Calculations with PET-OMat-S in UPET 0.3.1, performed for one candidate at a time, were used to find which of 15 crystals of space group Pmm2 has a mean nearest-neighbour distance of 2.211 Å, within 0.020 Å.

Already known for all candidates, the mean atomic mass is shown below.

\begin{tabular}{lr}
\hline
candidate & mean atomic mass (u) \\
\hline
Ga2In2AsP3 & 67 \\
K2NbSbO6 & 39 \\
Hg4SeS3 & 122 \\
InNi6Bi & 84 \\
Fe2Ni3Pd2Pt & 87 \\
In3Cu3AgSn & 95 \\
Hf4Ta3VSi8 & 96 \\
Nb2NiPt & 110 \\
Cu2AgPt & 108 \\
AlGa3Sb2P2 & 68 \\
Zr2HfVN4 & 58 \\
NbV5CoRh & 64 \\
BaCrTeS & 87 \\
Hg4TeSeS2 & 134 \\
TiNi3Cu3W & 75 \\
\hline
\end{tabular}

In earlier results for crystals of space group Pmm2, those with a higher mean atomic mass were mostly found to have a larger mean nearest-neighbour distance, and the candidates were selected accordingly.

The first candidate, BaCrTeS, gives a mean nearest-neighbour distance of 2.720 Å. Next, K2NbSbO6 was chosen for its lower mean atomic mass of 39 u, since the previous value was too high. It yields 2.153 Å. With the value below the target, we turned to Zr2HfVN4, whose mean atomic mass is higher at 58 u, giving 2.206 Å. Accordingly, this is the crystal being sought, found after three runs.